**What pressure gives Zn3CdTe3Se (P3m1) the minimum direct gap we want?**

The aim is to find the pressure that gives Zn3CdTe3Se (P3m1) a minimum direct gap of 1.086 eV, within 0.004 eV. This is worked out with a series of calculations using HSE06@PBE in GPAW 26.7.0. The crystal structures were relaxed beforehand with PBEsol, a different method from the one used for these values. Only 0, 1.5, 3 and 4.5 GPa are available as settings for the runs.

A first calculation at 0 GPa yields 1.002 eV.

The opening run sat at one end of the range of settings, and its value was too low. With only one direction left to explore, we move to 1.5 GPa, which produces 1.037 eV.

A straight line through the last two runs reaches the target at about 3.6 GPa. The nearest available setting is 3 GPa, which gives 1.066 eV.

On a straight line through the last two points, the target sits at about 4.0 GPa. The closest setting available is 4.5 GPa, with a result of 1.089 eV.

This meets the target of 1.086 eV within the tolerance, so no further runs are needed. In all, the search took four runs.